Among 9 crystals of two elements, we looked for one with a transverse speed of sound of 2.154 km/s, within 0.090 km/s. The transverse speed of sound was calculated with revPBE in GPAW, candidate by candidate.

The mean nearest-neighbour distance of every candidate was already known from earlier calculations. Here they are.

```
candidate    structure  mean nearest-neighbour distance (Å)
PbTe         rock salt                                 3.31
PbSe         rock salt                                 3.13
AlN        zinc blende                                 1.92
MgTe          wurtzite                                 2.84
TiCo         CsCl type                                 2.60
SiGe7            P-43m                                 2.48
InAs       zinc blende                                 2.70
MgO           wurtzite                                 2.01
ScBi         rock salt                                 3.04
```

We relied on a trend seen in crystals of two elements. Where the mean nearest-neighbour distance was larger, the transverse speed of sound was mostly lower. The next candidate was picked on that basis.

PbSe was calculated first. The transverse speed of sound was 1.833 km/s. This was too low. We picked ScBi, with a smaller mean nearest-neighbour distance of 3.04 Å. The result was 1.971 km/s. A straight line through the last two results put the target at a mean nearest-neighbour distance of about 2.92 Å. Of the crystals left, MgTe came nearest, with 2.84 Å. It gave 1.855 km/s. MgTe did not follow the rule. Its result moved away from the target. Mean nearest-neighbour distance alone did not decide the outcome. We continued. Since the value fell short of the target, InAs, with a smaller mean nearest-neighbour distance of 2.70 Å, was calculated next, yielding 2.188 km/s. This crystal met the target of 2.154 km/s. The search ended.